The aim is to find, among 10 crystals that contain tellurium, one whose elastic constant C12 equals 33.1 GPa within 1.0 GPa. Candidates are calculated one at a time with LDA, using VASP. The following table lists the formation energy of the candidates, taken from earlier calculations.

| candidate | structure | formation energy (eV/atom) |
|---|---|---|
| CdTe | zinc blende | -0.359 |
| AgInTe2 | I-42d | -0.208 |
| LiAlTe2 | R-3m | -0.633 |
| Zn5TeSe4 | R3m | -0.590 |
| Zn5TeS4 | I-4m2 | -0.755 |
| Li5ScTeN2 | P4/mmm | -0.886 |
| CsYTe2 | R-3m | -1.433 |
| ZnCdTe2 | P-4m2 | -0.364 |
| Na2Ca3Te4 | P-43m | -1.179 |
| Li5InTeN2 | P4/mmm | -0.539 |

For crystals that contain tellurium, earlier results indicate that the elastic constant C12 is mostly higher where the formation energy is higher. This trend guides the search. The first candidate is Zn5TeS4, with a calculated elastic constant C12 of 37.3 GPa. This is above the target, so a crystal with a lower formation energy is next: Li5ScTeN2, with -0.886 eV/atom. It gives 34.1 GPa. With a result matching 33.1 GPa, this crystal is the one sought, identified after two runs.